**Target band gap within a group of crystals of space group Pnma**

Question: which of 11 crystals of space group Pnma has a band gap of 7.8 eV, within 0.2 eV? The band gap is calculated with HSE06@PBE in GPAW, one candidate at a time. Before these calculations, all structures had been relaxed with PBEsol. Known mean atomic mass for each candidate:

| candidate | mean atomic mass (u) |
|---|---|
| LiInTe | 83.1 |
| Mg2SiO4 | 20.1 |
| CaSi2 | 32.1 |
| BiSbTe3 | 142.7 |
| BaSi2 | 64.5 |
| NaZnF3 | 29.1 |
| SrSi2 | 47.9 |
| MgHfO3 | 50.2 |
| Li3PO4 | 14.5 |
| KNaS | 31.4 |
| K2Te3 | 92.2 |

For crystals of space group Pnma, earlier results indicate that the band gap is mostly smaller where the mean atomic mass is higher. The search uses this to decide which candidate to try. First candidate: Mg2SiO4, with 6.6 eV. Too low. Next is a crystal with a lower mean atomic mass, Li3PO4 at 14.5 u. Result: 7.8 eV. This is the crystal searched for. The search ends.